Tuning the mean nearest-neighbour distance of B2AsN (P-4m2) through the biaxial strain in the (001) plane

Question: at which biaxial strain in the (001) plane does the mean nearest-neighbour distance of B2AsN (P-4m2) reach 1.7700 Å, within 0.0008 Å? Calculations with HISS in the unnamed plane-wave code answer it. Calculations can be done at 0, +0.5, +1 and +1.5 % and at no other settings.

A first run at 0 % yields 1.7649 Å.
The current result is too low. This points to +0.5 %, because stretching a crystal usually moves its atoms apart, and the run at +0.5 % gives 1.7702 Å.
This meets the target of 1.7700 Å within tolerance, and no further runs are needed.
By interpolation between runs, the value 1.7700 Å falls at about +0.481 %.